The aim here is to find the pressure at which Sr3ZrHfTiO9 (Amm2) attains a volume per atom of 12.96 Å³, to within 0.04 Å³. The volume per atom is computed with LDA in VASP 6.6.1. Calculations are available only at the following settings: 0, 3, 6 and 12 GPa.

Starting at 12 GPa, the result is 12.21 Å³. The current value is too low, and the physics offers a clear guide here: pressure lowers the volume per atom. Following this, the search turns to 3 GPa, where the value is 12.74 Å³. A straight line through the last two runs reaches the target at about −0.7 GPa. The nearest available setting is 0 GPa, which gives 12.94 Å³. The value falls within the tolerance, and the search stops here, having used three runs.